**Which of the crystals of space group Imma has the wanted formation energy**

The task: find, among 14 crystals of space group Imma, a crystal whose formation energy equals -0.79 eV/atom to within 0.08 eV/atom. SevenNet-0 calculations in SevenNet handle one candidate at a time.

The mean atomic mass is known beforehand for every candidate, as the table shows.

```
candidate   mean atomic mass (u)
ZrVMn                       65.7
Ba2ZrHfSO5                  65.6
SrPtRu                     127.9
FeNi                        57.3
MgZnGeO4                    32.3
ZnGeSnO4                    45.8
HfMnW                      139.1
AlBiO3                      56.8
TiTaAl4                     56.1
Nb2CN                       53.0
Ca3GeO                      41.8
TiIn                        81.3
LiCuAu                      89.2
ZrHfMn                     108.2
```

Earlier results on crystals of space group Imma guide the search. In that group, crystals whose mean atomic mass is higher mostly have a higher formation energy.

1. The first candidate is Ca3GeO, and its formation energy comes out as -1.60 eV/atom.
2. We need a higher mean atomic mass and take ZrVMn, with 65.7 u. It returns -0.15 eV/atom.
3. A linear estimate from the last two results suggests a mean atomic mass of roughly 55.2 u. The closest remaining candidate is TiTaAl4 (56.1 u), which yields -0.41 eV/atom.
4. A straight line through the last two results places the target at a mean atomic mass of about 42.1 u. Among the remaining candidates, ZnGeSnO4 comes nearest, with 45.8 u, and gives -1.26 eV/atom.
5. Fitting a straight line to the last two results places the target at a mean atomic mass of about 51.5 u. Nb2CN, at 53.0 u, is the closest of those left, and its result is -0.76 eV/atom.

That matches the target -0.79 eV/atom within the tolerance, and the search stops at this crystal after five runs.